Finding the biaxial strain in the (10-10) plane that gives Ti3Nb2N5 (R-3m) a set volume per atom

We sought the biaxial strain in the (10-10) plane at which the volume per atom of Ti3Nb2N5 (R-3m) reached 9.65 Å³ to within 0.02 Å³, using PBE calculations in VASP. Only the settings -3.6, -2.4, -1.2 and 0 % were accessible to the calculations.

Starting at 0 %, we obtained 10.08 Å³. The result so far was too high. It is known that stretching a crystal usually gives it more volume, so −2.4 % was chosen next and gave 9.78 Å³. Following a straight line through the previous two runs to about −3.4 %, we ran at the nearest setting, −3.6 %, and obtained 9.65 Å³. This met the target of 9.65 Å³ within the tolerance after three runs in total.